We want to find the strain along [001] under uniaxial stress at which HfSiO4 (I4_1/amd) has a volume per atom of 10.689 Å³, allowing a tolerance of 0.004 Å³. The calculations use AM05 in VASP. The available settings for this search are -1, -0.5, 0, +0.5 and +1 %, so the answer has to be taken from these alone.

The first run, at +0.5 %, gives 10.730 Å³. Because stretching a crystal usually gives it more volume, a result that is too high tells us which side of the range to try next. We therefore choose 0 % and obtain 10.709 Å³. A straight line through the last two runs reaches the target at about -0.48 %. The nearest available setting is -0.5 %, which gives 10.688 Å³. Since this matches the target of 10.689 Å³ within the tolerance, no further runs are needed.